**Tuning the volume per atom of CsPbCl3 (cubic perovskite) by pressure**

For CsPbCl3 (cubic perovskite), the volume per atom should reach 36.84 Å³, give or take 0.60 Å³. The setting varied is the pressure, and each run uses PBEsol in the unnamed code. Runs are available only at the following settings: -2, -1, 0, 0.3, 0.7, 1.5, 3, 5, 7.5 and 10 GPa.

At 0 GPa, the starting point, the result is 35.48 Å³. So far the result is too low. It is known that pressure lowers the volume per atom, which points the search toward −1 GPa. That run gives 37.08 Å³. That is within the tolerance, so the search ends here.